Matching a wanted maximum zone-centre phonon frequency without LO shift among crystals of space group P6_3/mcm

We have 13 crystals of space group P6_3/mcm and want one with a maximum zone-centre phonon frequency without LO shift of 234 cm⁻¹, allowing 10 cm⁻¹. Calculations with PET-OMAD-S in UPET are made for one candidate at a time. The table below lists the mean atomic mass of each candidate, which is already known.

| candidate | mean atomic mass (u) |
|---|---|
| Sr6GaP5 | 62.53 |
| Ta5As6 | 123.12 |
| Ba5As3H | 101.38 |
| Y5Bi3 | 133.93 |
| Ta5C6 | 88.80 |
| Hf3Ti2Si3 | 89.43 |
| Ta5P6 | 99.14 |
| Ca5Bi3 | 103.42 |
| Pb5As3H | 140.20 |
| Sr6GaAs5 | 80.84 |
| Zr3Nb2Al3 | 67.55 |
| Ti2Nb3Si3 | 57.34 |
| Hf3Nb2Al3 | 100.28 |

To choose the next candidate, we use a trend seen in earlier results for crystals of space group P6_3/mcm: where the mean atomic mass is higher, the maximum zone-centre phonon frequency without LO shift is mostly lower.

Our first candidate, Zr3Nb2Al3, has a maximum zone-centre phonon frequency without LO shift of 324 cm⁻¹. Too high, then, and so the next candidate should have a higher mean atomic mass. We take Sr6GaAs5 (80.84 u) and find 276 cm⁻¹. By a straight-line estimate, we want a mean atomic mass of about 92.47 u. The remaining candidate closest to this is Hf3Ti2Si3, at 89.43 u, and it gives 360 cm⁻¹. Contrary to the rule of thumb, Hf3Ti2Si3 took us further from the target. The mean atomic mass is evidently not the only factor, so we carry on. Since we are above the target, we choose a crystal with a higher mean atomic mass. Ba5As3H, at 101.38 u, gives 588 cm⁻¹. For Ba5As3H, the result went the wrong way despite the rule of thumb. Clearly the mean atomic mass does not decide everything, and the search goes on. Since we are above the target, we choose a crystal with a higher mean atomic mass. Pb5As3H, at 140.20 u, gives 238 cm⁻¹. The search is finished, since this crystal comes close enough to 234 cm⁻¹. It took five runs.